**Matching the band gap to a target across crystals that contain arsenic**

One of 10 crystals that contain arsenic is wanted whose band gap is 0.61 eV within 0.04 eV. The band gap comes from optB88-vdW runs in SIESTA, one crystal per run.

The candidates and their known mean atomic mass:

```
candidate,structure,mean atomic mass (u)
La2GaPd2As,Imm2,105.9
K4Li2AsP,Amm2,34.5
GaBAsP,R3m,46.6
RbKMg4As2S2,C222,43.6
GaInAsP,P222_1,72.6
Al2InAs3,P3m1,65.6
AlIn5As4N2,Pmm2,77.4
Mn2AsBr,P3m1,66.2
In3As2N,P3m1,84.7
Mg6SbAs3,Cm,49.2
```

The mean atomic mass serves as a guide here, since earlier results for crystals that contain arsenic show that a higher mean atomic mass mostly comes with a smaller band gap. Starting with GaInAsP, the band gap comes out at 0.00 eV. The result is below the target. We move to a lower mean atomic mass and take RbKMg4As2S2 (43.6 u), which gives 1.05 eV. A straight line through the last two results puts the target at a mean atomic mass of about 55.8 u. Nearest among the rest is Mg6SbAs3 (49.2 u), which gives 0.68 eV. Since that is too high, Al2InAs3, with a higher mean atomic mass of 65.6 u, is next. Result: 0.60 eV. It meets the target 0.61 eV, and the search ends with this crystal.